In this exercise we ask at which pressure the band gap of Na3Y3Se5S (Cm) reaches 2.293 eV, within 0.009 eV. We answer the question with r2SCAN calculations in the unnamed plane-wave code. The set of possible settings is fixed: runs can be made at 0, 1, 2 and 4 GPa, but not at any other value.

We begin with a run at 4 GPa, which gives 2.159 eV. Run one took an extreme setting and fell short. Settings on one side are all that is left. Trying 1 GPa gives 2.290 eV. Since the value now falls within the tolerance, no further runs are needed, and the search finishes after two runs.